For ZrMoN2 (R-3m), the biaxial strain in the (10-10) plane giving a density of 8.15 g/cm³ within 0.01 g/cm³ is searched for, using PET-OMat-S as implemented in UPET. The settings considered here are restricted to -1.5, -0.75, 0, +0.75 and +1.5 %.

A first calculation at 0 % gives 8.11 g/cm³.

It is known that stretching a crystal usually lowers its density. With the current value too low, the calculation was therefore repeated at −1.5 %, which yielded 8.19 g/cm³.

From a straight line through the two most recent results, the target is expected at about −0.75 %. The run is made at −0.75 %, the nearest available setting, and gives 8.15 g/cm³.

The target is thus reached within the tolerance, and the search was completed after three runs.